The task is to find, among 16 films with (001) faces that contain oxygen, a crystal whose band gap is 2.539 eV to within 0.200 eV. I run r2SCAN calculations in VASP 6.6.1 for one candidate after another.

The table shows the mean nearest-neighbour distance of the candidates, taken from earlier calculations.

```
candidate,crystal structure,film,mean nearest-neighbour distance (Å)
Ba2MoO4(001),I4/mmm,6.7 Å,2.2534
SrWO4(001),I4_1/a,5.9 Å,1.9108
Ba2IrO4(001),I4/mmm,19.8 Å,2.2259
MgGeO2(001),Pnma,5.0 Å,1.8773
MgTi2O5(001),Cmcm,15.0 Å,1.8605
TaNO(001),P2_1/c,7.7 Å,1.9440
TaFeO4(001),P2_1/c,10.2 Å,1.9160
Ta2O5(001),C2/c,13.4 Å,1.8783
Sr2VO4(001),I4/mmm,6.3 Å,2.1356
BaCuO2(001),Cmcm,4.0 Å,2.0165
LaNbO4(001),I4_1/a,5.9 Å,1.9436
SnO2(001),Pbcn,13.1 Å,2.0241
BaO(001),rock salt,13.7 Å,2.6572
MgO(001),rock salt,12.5 Å,2.0925
HfO2(001),rutile,8.0 Å,1.9894
YVO4(001),I4_1/a,11.1 Å,1.8172
```

For films with (001) faces that contain oxygen, earlier results suggest that the band gap is mostly smaller where the mean nearest-neighbour distance is larger. I let this guide the search. I begin the search with BaCuO2(001) and obtain a band gap of 0.622 eV. Too low, so the next candidate should have a smaller mean nearest-neighbour distance. I pick YVO4(001), with 1.8172 Å, which gives 3.091 eV. A linear estimate based on the last two results points to a mean nearest-neighbour distance of about 1.8618 Å. With 1.8605 Å, MgTi2O5(001) is the closest candidate left. It gives 2.686 eV. This candidate is the one I wanted, found after three runs.